Using VASP with PBE, a series of runs is made to locate the pressure at which the mean nearest-neighbour distance of Li2BiSbO6 (P4/m) matches 2.0695 Å to within 0.0030 Å. It should be borne in mind that the workflow permits runs at 0, 3, 6, 9 and 12 GPa alone.

Starting at 0 GPa yields 2.0914 Å. The value so far is too high. Since pressure usually brings the atoms closer together, the next setting lies on the side this indicates, and 6 GPa gives 2.0636 Å. With the results at 0 GPa and 6 GPa on either side of the target, 3 GPa is chosen as a point in between, giving 2.0766 Å. Between the adjacent settings 3 GPa and 6 GPa the result crosses 2.0695 Å, but neither result is within tolerance, so no available setting qualifies. The closest is 6 GPa (2.0636 Å). Interpolating linearly between them gives an estimate of about 4.6 GPa.